The task is to find the biaxial strain in its plane that gives GaInSeS (single layer) a mean nearest-neighbour distance of 2.5361 Å. The result may differ from the target by 0.0010 Å. Each run uses PBE in GPAW. Calculations are available only at -1, -0.5, 0, +0.5 and +1 %.

The first setting tried is 0 %. The calculation gives 2.5305 Å. The last value was too low. It is known that stretching a crystal usually moves its atoms apart. We therefore try +0.5 %. With this setting the result is 2.5355 Å. This is within the tolerance of the target. The search stops here.